At which strain along [0001] under uniaxial stress does the density of NiTe2 (CdI2 type) come to 8.061 g/cm³, within 0.006 g/cm³? The search answers this with LDA calculations in CP2K 2026.2. Calculations are available only at -3, -2, -1 and 0 %.

A first calculation at 0 % yields 7.976 g/cm³. A result that is too low calls for a change of setting. The change is chosen because stretching a crystal usually lowers its density. -1 % is taken next. It yields 8.021 g/cm³. A linear estimate from the last two runs puts the target near -1.9 %. The closest setting that can be used is -2 %. The run there gives 8.063 g/cm³. The target of 8.061 g/cm³ is reached within the tolerance. The search ends after three runs.